Runs with PBE in CP2K 2026.2 determine the biaxial strain in the (001) plane at which HfO2 (P4_2/nmc) has a maximum zone-centre phonon frequency without LO shift of 684.2 cm⁻¹, within 4.0 cm⁻¹. Only the settings -2, -1, 0, +1 and +2 % are available for this search.

The first run, at 0 %, gives 652.5 cm⁻¹. This is below the target. One run does not show which way to move, so a second run follows at -2 %. It gives 702.3 cm⁻¹. The last two runs, joined by a straight line, point to about -1.3 %. The search takes -1 %, the nearest available, and obtains 682.1 cm⁻¹. This lies within the tolerance, so the search stops here.

For reference, the table lists each run in the order in which it was performed.

```
strain (%)  max. phonon at Γ, no LO shift (cm⁻¹)
0                                          652.5
-2                                         702.3
-1                                         682.1
```